Among 9 crystals of two elements, a maximum zone-centre phonon frequency without LO shift of 723.6 cm⁻¹, within 20.0 cm⁻¹, is sought. Each candidate is calculated in turn with PBE+D4 in VASP. Earlier calculations give the volume per atom for each candidate, as follows.

| candidate | volume per atom (Å³) |
|---|---|
| AlN (wurtzite) | 10.38 |
| SrF2 (fluorite) | 16.56 |
| MgBr2 (CdI2 type) | 26.67 |
| BN (wurtzite) | 5.89 |
| CsBr (rock salt) | 48.63 |
| MgZn (WC type) | 18.08 |
| AlP (zinc blende) | 20.24 |
| MgAg (CsCl type) | 17.90 |
| GaAs (wurtzite) | 22.71 |

Earlier results for crystals of two elements show that a larger volume per atom mostly goes with a lower maximum zone-centre phonon frequency without LO shift. This guides the choice of candidates.

For MgZn, the first candidate, the maximum zone-centre phonon frequency without LO shift is 257.9 cm⁻¹.

The result lies below the target, so BN is tried next, as its volume per atom is smaller (5.89 Å³). It gives 1121.3 cm⁻¹.

Following a linear estimate, the target should lie at a volume per atom of about 11.50 Å³. No remaining crystal is closer to this than AlN, at 10.38 Å³. Its result is 727.0 cm⁻¹.

This meets the target within the tolerance, so the search ends here with this crystal.